# Dependence of the minimum direct gap of Sb4Te3Se3 (single layer) on strain along a shortest lattice vector under uniaxial stress

The target is a minimum direct gap of 0.829 eV ± 0.005 eV for Sb4Te3Se3 (single layer). The strain along a shortest lattice vector under uniaxial stress is varied, and each setting is evaluated with PBE in VASP. Calculations are available only at 0, +0.75, +1.5 and +2.25 %.

Starting at 0 % gave 0.934 eV. A value that was too high was obtained with the first run, which used an extreme setting. Settings on one side only are left to be tried. +0.75 % was run next and yielded 0.899 eV. A linear estimate from the last two results places the target near +2.25 %. The closest available setting is +2.25 %, which gave 0.828 eV. The target of 0.829 eV is thereby met within the tolerance, and the search was stopped.